The formation energy of crystals that contain silicon: locating a crystal with a wanted value

Here it is shown how one of 13 crystals that contain silicon can be found with a formation energy within 0.03 eV/atom of -0.29 eV/atom. Each calculation is made with PBEsol in Quantum ESPRESSO 7.5 and covers a single candidate.

The mean nearest-neighbour distance of each candidate is known from earlier calculations and is listed in the following table.

```
candidate	structure	mean nearest-neighbour distance (Å)
FePt6Si	P4/mmm	2.7227
Nb2VRu3Si3	Amm2	2.4740
AlSiP	R3m	2.3331
Ti3TaSi3Ge	Pm	2.5742
TiSiGe	Fdd2	2.5675
Hf3IrSi4	Pm	2.5386
TiIrSi4	R-3m	2.4779
Si3Ge3N8	Cc	1.7689
SiGe2SnO8	C2	1.7192
Si2GeN4	Cc	1.7538
WSi2	P6/mmm	2.5120
Ni3RuSi3Ge	R3	2.3781
SrSi2Sn2	P-3m1	2.7819
```

The choice of candidates can be guided by earlier results for crystals that contain silicon. In those, the formation energy was mostly higher when the mean nearest-neighbour distance was larger.

First, SrSi2Sn2 is calculated, and a value of -0.16 eV/atom is found. The value is too high. The next candidate is therefore FePt6Si, whose mean nearest-neighbour distance of 2.7227 Å is smaller, and -0.29 eV/atom is found for it. Since the result is close enough to the target, -0.29 eV/atom, this crystal is taken as the answer.